Search of films with (100) faces for a crystal of given density of states near the Fermi level

This brief looks among 13 films with (100) faces for one with a density of states near the Fermi level of 0.33 states/eV per atom, with a tolerance of 0.03 states/eV per atom. Runs use PBEsol in Quantum ESPRESSO 7.5, one candidate at a time. Earlier calculations give the mean nearest-neighbour distance of each candidate:

```json
[
  {"candidate": "TaMo2(100)", "crystal structure": "Fmmm", "film": "7.9 Å", "mean nearest-neighbour distance (Å)": 2.63},
  {"candidate": "TiCoNiSi2(100)", "crystal structure": "I-4m2", "film": "7.1 Å", "mean nearest-neighbour distance (Å)": 2.26},
  {"candidate": "WMo(100)", "crystal structure": "Cmmm", "film": "9.4 Å", "mean nearest-neighbour distance (Å)": 2.64},
  {"candidate": "HfSi(100)", "crystal structure": "Pnma", "film": "10.2 Å", "mean nearest-neighbour distance (Å)": 2.54},
  {"candidate": "TiSi2(100)", "crystal structure": "Fddd", "film": "4.8 Å", "mean nearest-neighbour distance (Å)": 2.45},
  {"candidate": "TaNbC2(100)", "crystal structure": "C2/m", "film": "4.4 Å", "mean nearest-neighbour distance (Å)": 2.13},
  {"candidate": "PdSi(100)", "crystal structure": "Pnma", "film": "8.3 Å", "mean nearest-neighbour distance (Å)": 2.40},
  {"candidate": "TiNbO4(100)", "crystal structure": "I-4m2", "film": "7.8 Å", "mean nearest-neighbour distance (Å)": 1.88},
  {"candidate": "TiPtGe2(100)", "crystal structure": "Pmn2_1", "film": "5.5 Å", "mean nearest-neighbour distance (Å)": 2.54},
  {"candidate": "BaSrRuO4(100)", "crystal structure": "I4mm", "film": "9.7 Å", "mean nearest-neighbour distance (Å)": 2.15},
  {"candidate": "NbVO4(100)", "crystal structure": "I-4m2", "film": "5.8 Å", "mean nearest-neighbour distance (Å)": 1.88},
  {"candidate": "V5Se2O8(100)", "crystal structure": "–", "film": "11 Å, Se at the surface", "mean nearest-neighbour distance (Å)": 1.91},
  {"candidate": "Ca3Au(100)", "crystal structure": "Pnma", "film": "11.7 Å", "mean nearest-neighbour distance (Å)": 2.98}
]
```

For films with (100) faces, earlier results show mean nearest-neighbour distance and density of states near the Fermi level mostly rising together: a larger mean nearest-neighbour distance usually means a higher density of states near the Fermi level. I pick candidates accordingly.

I start with HfSi(100), which gives 0.52 states/eV per atom. The result is above the target. Next is TiCoNiSi2(100), whose mean nearest-neighbour distance is smaller at 2.26 Å. It gives 0.85 states/eV per atom. The run for TiCoNiSi2(100) goes against the tendency. Other factors besides the mean nearest-neighbour distance matter. To lower the result, NbVO4(100), with a smaller mean nearest-neighbour distance of 1.88 Å, is calculated next: 0.32 states/eV per atom. The result is close enough to 0.33 states/eV per atom. I take this crystal as the answer.